## Screening films that contain silicon for a chosen work function

Among 12 films that contain silicon, one with a work function of 4.658 eV is sought. The tolerance is 0.030 eV. Candidates are calculated one after another with PBEsol in VASP.

Previous calculations provide the mean nearest-neighbour distance of all candidates. The table below lists them.

<table>
<tr><th>candidate</th><th>crystal structure</th><th>film</th><th>mean nearest-neighbour distance (Å)</th></tr>
<tr><td>SiGeSn2(010)</td><td>Fmm2</td><td>5.3 Å</td><td>2.6086</td></tr>
<tr><td>ZrTiSi2(110)</td><td>Pmn2_1</td><td>9.7 Å</td><td>2.5033</td></tr>
<tr><td>Co2PtSi6(001)</td><td>Immm</td><td>11.4 Å</td><td>2.2946</td></tr>
<tr><td>HfCo2Si2(100)</td><td>I4/mmm</td><td>3.7 Å</td><td>2.3035</td></tr>
<tr><td>Fe2Si(001)</td><td>I4/mmm</td><td>17.6 Å</td><td>2.3629</td></tr>
<tr><td>PtSi(001)</td><td>Pnma</td><td>8.9 Å</td><td>2.3988</td></tr>
<tr><td>W2Si3Ge(010)</td><td>Amm2</td><td>6.9 Å</td><td>2.5325</td></tr>
<tr><td>Pd6Si2Ge(10-10)</td><td>P-62m</td><td>11.3 Å</td><td>2.4059</td></tr>
<tr><td>NiPtSi2(100)</td><td>Pmn2_1</td><td>14.0 Å</td><td>2.3146</td></tr>
<tr><td>ZrRuSi2(010)</td><td>Pmc2_1</td><td>7.1 Å</td><td>2.4763</td></tr>
<tr><td>NiPdSi2(110)</td><td>P4mm</td><td>9.1 Å</td><td>2.3484</td></tr>
<tr><td>V2Mo3Si10(100)</td><td>–</td><td>8 Å, V at the surface</td><td>2.5394</td></tr>
</table>

Among films that contain silicon, a larger mean nearest-neighbour distance mostly goes with a smaller work function. The search uses this to pick candidates.

Candidate 1 is HfCo2Si2(100), with a work function of 4.737 eV.

The value is above the target. The next candidate should have a larger mean nearest-neighbour distance. NiPtSi2(100) has 2.3146 Å, and it gives 4.914 eV.

Contrary to the rule of thumb, NiPtSi2(100) moved the result away from the target. Other factors besides the mean nearest-neighbour distance play a part. The search goes on from here. As the value is too high, I went on to Fe2Si(001), whose mean nearest-neighbour distance of 2.3629 Å is larger. The calculation gives 4.641 eV.

The target of 4.658 eV is reached within the tolerance. This crystal is the answer, found after three runs.